## The biaxial strain in the (001) plane needed for a given minimum direct gap of SiGeN2O (Cc)

The question here is at which biaxial strain in the (001) plane the minimum direct gap of SiGeN2O (Cc) reaches 3.79 eV, within 0.02 eV. Calculations with PBEsol in VASP 6.6.1 answer it. One thing to be aware of is that the setting cannot be varied freely. Runs are possible at 0, +0.5, +1 and +1.5 % and at no other values.

A first run at 0 % gives 3.82 eV. Starting at an extreme setting has a useful consequence here: the value was too high, so every remaining candidate lies on the same side. The next run used +1 % and returned 3.66 eV. Between 0 % and +1 % lies the target, and +0.5 % lies between them as well. At +0.5 % the value is 3.74 eV. The search ends without a match. The target of 3.79 eV falls between the results for the neighbouring settings 0 % and +0.5 %, and both miss it by more than the tolerance. 0 % comes closest, with 3.82 eV. Interpolating linearly, the target would be reached at roughly +0.19 %.

The table below collects all of these runs, in the sequence in which they were carried out.

```
strain (%)  minimum direct gap (eV)
0                              3.82
1                              3.66
0.5                            3.74
```